## Finding the biaxial strain in the (0001) plane that gives WMoS4 (R3m) a chosen band gap

This search asks which biaxial strain in the (0001) plane gives WMoS4 (R3m) a band gap of 0.464 eV, with a tolerance of 0.020 eV. The answer comes from a series of calculations with LDA in SIESTA. For these calculations we started from crystal structures that had been relaxed with PBE+D3(BJ). Only 0, +1, +2 and +3 % are available as settings for the runs, and any answer must be chosen from among them.

To get started, we calculate at 0 % and obtain 0.762 eV. Since the first run sat at the edge of the available settings and its value was too high, all remaining candidates lie on one side. Of these, +2 % comes next, and it gives 0.457 eV. The result lies within the tolerance, which means the search is finished. Reaching 0.464 eV took two runs. Interpolating between the calculated points, we estimate that the value would be exactly 0.464 eV at roughly +1.95 %.